### Picking a crystal by its maximum zone-centre phonon frequency without LO shift from crystals of two elements

Here we have 11 crystals of two elements, and we look for one with a maximum zone-centre phonon frequency without LO shift of 652.1 cm⁻¹, within 20.0 cm⁻¹. The maximum zone-centre phonon frequency without LO shift is calculated for one candidate at a time with r2SCAN+D3(BJ) in the unnamed code.

Before we start, it helps to look at the mean nearest-neighbour distance of each candidate. These values come from earlier calculations:

```
candidate          mean nearest-neighbour distance (Å)
TiO2 (I4_1/amd)                                 1.9287
SnO (P4/nmm)                                    2.2166
HfS2 (CdI2 type)                                2.5403
La2Se3 (P-3m1)                                  2.9885
HfSe2 (CdI2 type)                               2.6675
ZrO2 (P4_2/nmc)                                 2.0734
MgO (rock salt)                                 2.0919
SnS2 (CdI2 type)                                2.5691
H4C5 (P2_1/c)                                   1.1199
WS2 (P6_3/mmc)                                  2.4042
AlN (wurtzite)                                  1.8821
```

We can use a trend seen in earlier results for crystals of two elements. Those with a larger mean nearest-neighbour distance mostly have a lower maximum zone-centre phonon frequency without LO shift, which tells us where to look. Our first candidate, H4C5, gives 3190.2 cm⁻¹. To bring the value down, we go to a crystal with a larger mean nearest-neighbour distance: SnS2, at 2.5691 Å. This gives 345.2 cm⁻¹. A straight line through the last two results puts the target at a mean nearest-neighbour distance of about 2.4128 Å. Of the crystals left, WS2 comes nearest, with 2.4042 Å, and it gives 444.4 cm⁻¹. Following a straight line through the two latest results, we want a mean nearest-neighbour distance near 2.0589 Å. ZrO2, with 2.0734 Å, is the closest one left. It gives 656.2 cm⁻¹. That is the crystal we wanted. The search ends here.